The lattice parameter c of SiS2 (P3_221) as a function of pressure

Calculations with PET-OMAD-S in UPET 0.3.1 serve to establish the pressure at which SiS2 (P3_221) attains a lattice parameter c of 6.696 Å, within 0.007 Å. The available runs are restricted to the settings 0, 1.5, 3 and 4.5 GPa.

At 3 GPa, the first run yields 6.655 Å. The last value was too low. Because pressure usually shortens the lattice parameters, the search continued at 1.5 GPa, where the value is 6.701 Å. This lies within the tolerance, and the search is complete after two runs. From interpolation between the runs, exactly 6.696 Å corresponds to a setting of about 1.66 GPa.